# Mean nearest-neighbour distance of SiSnC2 (P6_3mc) as a function of biaxial strain in the (0001) plane

Runs with PBEsol in Quantum ESPRESSO are used to find the biaxial strain in the (0001) plane at which SiSnC2 (P6_3mc) reaches a mean nearest-neighbour distance of 1.948 Å. A deviation of up to 0.001 Å is accepted. The runs are limited to -2.4, -1.6, -0.8 and 0 %.

The search begins with a run at 0 %, which gives 1.955 Å. The current value is too high. The next setting follows from physics, because stretching a crystal usually moves its atoms apart. We choose −1.6 %. It yields 1.941 Å. A straight line through the two latest points suggests −0.80 %. Running at −0.8 %, as close as the settings allow, gives 1.948 Å. This is within the tolerance of the target, 1.948 Å. The search ends here, after three runs.